I tried to identify which of 11 crystals of three elements has a maximum zone-centre phonon frequency without LO shift matching 601.0 cm⁻¹ within 20.0 cm⁻¹. For this I ran PET-OMat-S calculations in UPET, one candidate at a time. Earlier calculations give the mean nearest-neighbour distance for every candidate. I list them below.

| candidate | mean nearest-neighbour distance (Å) |
|---|---|
| Al3AsP2 (P-4m2) | 2.41 |
| MnPtP (half-Heusler) | 2.53 |
| HfTiC (R3m) | 2.18 |
| Hf3Ge3N8 (P-6) | 1.92 |
| TiCu4W (F-43m) | 2.55 |
| K2BaSi4 (Ima2) | 2.81 |
| Si4GeC5 (I-4m2) | 1.91 |
| Ge7Sn8C (F-43m) | 2.55 |
| ScFeRh (Imma) | 2.61 |
| TaNb3N4 (Pm) | 2.07 |
| ZnGeN2 (R3m) | 1.89 |

I chose the next candidate based on earlier results for crystals of three elements, where a larger mean nearest-neighbour distance usually comes with a lower maximum zone-centre phonon frequency without LO shift.

I started with Al3AsP2, which gave 461.3 cm⁻¹.

Because the result was too low, I looked for a smaller mean nearest-neighbour distance and chose HfTiC at 2.18 Å. I got 607.5 cm⁻¹.

This crystal matches the target of 601.0 cm⁻¹ within the tolerance, which ended my search.